# GaInSe2 (I4/mcm): locating a target mean nearest-neighbour distance as a function of biaxial strain in the (110) plane

The biaxial strain in the (110) plane required for the mean nearest-neighbour distance of GaInSe2 (I4/mcm) to reach 2.6044 Å, within a tolerance of 0.0020 Å, is located by a series of r2SCAN runs in VASP. The search was confined to the discrete settings -1.5, -0.75, 0, +0.75 and +1.5 %.

A value of 2.5988 Å results from the initial calculation at -1.5 %. Because stretching a crystal usually moves its atoms apart and the current value was too low, 0 % was chosen for the next run, giving 2.6168 Å. Linear estimation based on the last two runs gives a setting of about -1.03 %. The run at -0.75 %, the closest available, results in 2.6076 Å. No setting meets the tolerance. The neighbouring settings -1.5 % and -0.75 % give results either side of the target of 2.6044 Å, but neither lies close enough. The nearer is -0.75 %, with 2.6076 Å, and a straight line between the two results reaches 2.6044 Å at about -1.02 %.